# Density of SnPb4Te5 (C2/m) as a function of biaxial strain in the (100) plane

At which biaxial strain in the (100) plane does the density of SnPb4Te5 (C2/m) come to 7.468 g/cm³, within 0.006 g/cm³? Runs with MACE-MPA-0 in MACE were made to find out. Runs were possible only at the following settings: -0.5, 0, +0.5 and +1 %.

The run at 0 % came first and gave 7.548 g/cm³. So far the value had been too high. It is known that stretching a crystal usually lowers its density. On that basis +0.5 % was chosen next, and it gave 7.508 g/cm³. A straight line through the last two runs reached the target at about +1.00 %. The nearest setting available, +1 %, gave 7.470 g/cm³. The value lay within the tolerance, which ended the search.